## Strain along [110] under uniaxial stress and the mean nearest-neighbour distance of SiC (zinc blende)

Calculations with PBEsol in Quantum ESPRESSO are used to determine the strain along [110] under uniaxial stress at which SiC (zinc blende) has a mean nearest-neighbour distance of 1.8838 Å, within 0.0010 Å. Because the runs were restricted to -2.4, -1.6, -0.8 and 0 %, intermediate settings are not considered here.

The first run, at 0 %, gives 1.8862 Å. As the result is too high and stretching a crystal usually moves its atoms apart, the search moves to -1.6 %. That run gives 1.8741 Å. Between -1.6 % and 0 % the value passes the target, so the calculation continues at -0.8 %, giving 1.8801 Å. The target 1.8838 Å falls between the results for -0.8 % and 0 %, which are adjacent settings. Both miss the tolerance. Closest: 0 %, at 1.8862 Å. A straight line between the two results crosses the target near -0.31 %.